We searched among 9 crystals that contain indium for one with a band gap of 0.6 eV, within 0.1 eV, calculating the band gap with AM05 in VASP for one candidate at a time. The crystal structures used in these calculations had been relaxed beforehand with PBEsol.

The mean atomic mass of each candidate is already known and is listed in the following table.

| candidate | mean atomic mass (u) |
|---|---|
| ScAlIn4As5N (P3m1) | 76.65 |
| GaInN2 (Pmc2_1) | 53.14 |
| ScInSi2O7 (C2) | 29.81 |
| Sc4InN5 (I4/m) | 36.47 |
| AlInB2P4 (Amm2) | 35.91 |
| In2S3 (R-3c) | 65.16 |
| GaIn2SbAs2 (Imm2) | 95.16 |
| GaInN2 (P3m1) | 53.14 |
| La11In9Ni4 (Cmmm) | 116.51 |

Earlier results for crystals that contain indium link a higher mean atomic mass to a smaller band gap in most cases, and this tendency served as a guide in choosing among them.

We began with Sc4InN5, for which the calculation yields 0.9 eV.

As the value lies above the target, the search continued with GaInN2 (Pmc2_1), which has a higher mean atomic mass of 53.14 u and gives 0.6 eV.

Its value matches the target of 0.6 eV within the tolerance, so this is the crystal that was sought.